Here the task is to find the strain along [001] under uniaxial stress that brings the uniaxial stress of HfNb2N3 (I4/mmm) to -6.0 GPa, with a tolerance of 1.0 GPa. The runs are done with PBEsol in VASP. Runs are possible at -2, -1, +1 and +2 %, and at no other settings.

Starting at +2 %, I find 9.5 GPa. So far the result is too high, and I know that more stretching needs more tensile stress. That points me to -1 %. It gives -5.9 GPa. This is near enough to -6.0 GPa, and the search is finished.